**A search among crystals that contain molybdenum for a given formation energy**

One of 14 crystals that contain molybdenum with a formation energy of −0.2911 eV/atom, within a tolerance of 0.0300 eV/atom, is sought. The candidates are calculated in turn with PBE+D3(BJ), using VASP. The volume per atom of each candidate is known from earlier calculations and is listed in the table below.

| candidate | structure | volume per atom (Å³) |
|---|---|---|
| ReMoTe2S2 | Pm | 20.750 |
| Ta3MoSe3S5 | Cm | 19.427 |
| ZrMoTe2Se2 | P3m1 | 23.959 |
| Nb2WMoSe8 | Imm2 | 20.446 |
| ReWMoS6 | Cm | 17.061 |
| Re3MoSe4S4 | Pm | 18.383 |
| HfWMo2Te8 | Pm | 24.837 |
| ReMoSe2S2 | Cm | 18.313 |
| MoAsBr | R3m | 19.738 |
| Nb2Mo2Te3Se5 | Pm | 22.077 |
| ReMo3Se8 | Pmm2 | 19.600 |
| MoSnSe4 | P2_1/m | 22.574 |
| NbMoS4 | R3m | 17.659 |
| ReMo3S8 | P-6m2 | 17.142 |

Among crystals that contain molybdenum, earlier results indicate that the formation energy is mostly higher where the volume per atom is larger. The candidates are selected with this in mind.

The first candidate is ReWMoS6, for which a formation energy of −0.7745 eV/atom is obtained. To raise the result, a crystal with a larger volume per atom is required, and Nb2Mo2Te3Se5, with 22.077 Å³, is selected. It gives −0.5924 eV/atom. A crystal with a larger volume per atom is needed because the last value is too low. The choice falls on HfWMo2Te8 (volume per atom 24.837 Å³), which gives −0.2802 eV/atom. With this, the crystal that was sought has been found.